The search covers 12 crystals of two elements. The target is a mean nearest-neighbour distance of 2.758 Å with a tolerance of 0.030 Å, and each candidate is calculated singly with TPSS in VASP 6.6.1. The following table gives the known mean atomic mass of each candidate.

<table>
<tr><th>candidate</th><th>structure</th><th>mean atomic mass (u)</th></tr>
<tr><td>AgMo</td><td>Cmmm</td><td>101.91</td></tr>
<tr><td>CrN</td><td>WC type</td><td>33.00</td></tr>
<tr><td>ZnO</td><td>rock salt</td><td>40.69</td></tr>
<tr><td>Si6Sn5</td><td>C2/c</td><td>69.28</td></tr>
<tr><td>LiBi</td><td>P4/mmm</td><td>107.96</td></tr>
<tr><td>Ga3Ni5</td><td>Cmmm</td><td>62.83</td></tr>
<tr><td>Al5Mo</td><td>P6_322</td><td>38.48</td></tr>
<tr><td>ZrN</td><td>NiAs type</td><td>52.62</td></tr>
<tr><td>InP</td><td>P4_2/mnm</td><td>72.90</td></tr>
<tr><td>GaP</td><td>NiAs type</td><td>50.35</td></tr>
<tr><td>NbRu3</td><td>Cu3Au type</td><td>99.03</td></tr>
<tr><td>Ti6O</td><td>P-31m</td><td>43.31</td></tr>
</table>

In crystals of two elements, the mean nearest-neighbour distance has mostly increased with the mean atomic mass in earlier results. The search relies on this tendency when choosing candidates. LiBi is calculated first. The result is 3.149 Å. Too high a value calls for a lower mean atomic mass. The candidate InP, with 72.90 u, is calculated next and gives 2.559 Å. Too low a value calls for a higher mean atomic mass. The candidate NbRu3, with 99.03 u, is calculated next and gives 2.745 Å. This is the crystal that was looked for. No further candidate needs to be examined.